**Finding the biaxial strain in the (001) plane at which In5Au3Sn3Sb (Amm2) reaches a target mean nearest-neighbour distance**

Question: what biaxial strain in the (001) plane gives In5Au3Sn3Sb (Amm2) a mean nearest-neighbour distance of 2.9023 Å, within 0.0007 Å? The runs below use MACE-MPA-0 as implemented in MACE 0.3.16. The settings I can compute are limited to -1.5, -0.75, 0, +0.75 and +1.5 %.

My first run is at 0 %. It gives 2.9052 Å. My current result is too high, and stretching a crystal usually moves its atoms apart. I therefore chose −1.5 % and obtained 2.8980 Å. A straight line through the last two runs reaches the target at about −0.60 %. The nearest available setting is −0.75 %, which gives 2.9024 Å. That is within the tolerance, so the search ends here.